The aim is a mean nearest-neighbour distance of 1.932 Å (tolerance 0.001 Å) for HfTi3O8 (C222), to be reached by varying the biaxial strain in the (100) plane. Calculations use PBEsol in VASP 6.6.1. Only the settings -3, -1.5, 0, +1.5 and +3 % are admissible for the calculations.

We start at 0 % and obtain 1.937 Å.

-3 % is chosen next because the value is too high and stretching a crystal usually moves its atoms apart. This run gives 1.933 Å.

The run at -3 % gives 1.933 Å, which meets the target of 1.932 Å after two runs.